## Screening crystals with the rock-salt structure for a chosen maximum instantaneous d-shell moment

Among 12 crystals with the rock-salt structure, we look for one whose maximum instantaneous d-shell moment equals 0.76 μB to within 0.10 μB. The maximum instantaneous d-shell moment is calculated with PBEsol+DMFT in w2dynamics 1.1.5 on the bands of Quantum ESPRESSO 7.5, one candidate after another. Before these calculations were made, the crystal structures had been relaxed with a different method, r2SCAN. The calculations assume a paramagnet at 600 K. Before starting, we list the maximum lasting d-shell moment of each candidate, which is known from earlier calculations.

| candidate | max. lasting moment of a d shell (μB) |
|---|---|
| MoC | 0.1 |
| FeSe | 3.8 |
| NiSi | 0.0 |
| NbS | 0.2 |
| PdTe | 0.0 |
| FeO | 3.8 |
| MnS | 4.5 |
| CrN | 2.8 |
| FeS | 3.8 |
| CuO | 0.9 |
| VC | 0.1 |
| NbN | 0.1 |

Earlier results for crystals with the rock-salt structure show that those with a larger maximum lasting d-shell moment mostly have a larger maximum instantaneous d-shell moment, and this guides our choice among the candidates. Our first choice is NbS, for which we obtain 1.77 μB. Since the result is too high, PdTe comes next. Its maximum lasting d-shell moment of 0.0 μB is smaller. The calculation gives 0.78 μB. With this result inside the tolerance, we have found the crystal we were looking for.